To find the share of Ag replaced by Au at which the volume per atom of Ag (fcc) is 18.315 Å³, within 0.010 Å³, I ran a series of calculations with PW91 in SIESTA. I should add that I can only run the calculations at 0, 25, 50, 75 and 100 % and at nothing in between.

I started at 0 % and got 18.072 Å³. Because the run at the end of the range already gave too low a value, the remaining candidates all lay on one side of it. Of those, 50 % was next, and it gave 18.116 Å³. That step went the right way but not far enough, so I went further on to 75 %, which gave 18.209 Å³. Going on in the same direction, to 100 %, seemed the natural next step, since the last one had not gone far enough. The result there was 18.318 Å³. Since this lies within the tolerance, the search was complete after four runs.

For reference, the table below lists every run from above in the order it was done.

| share replaced (%) | volume per atom (Å³) |
|---|---|
| 0 | 18.072 |
| 50 | 18.116 |
| 75 | 18.209 |
| 100 | 18.318 |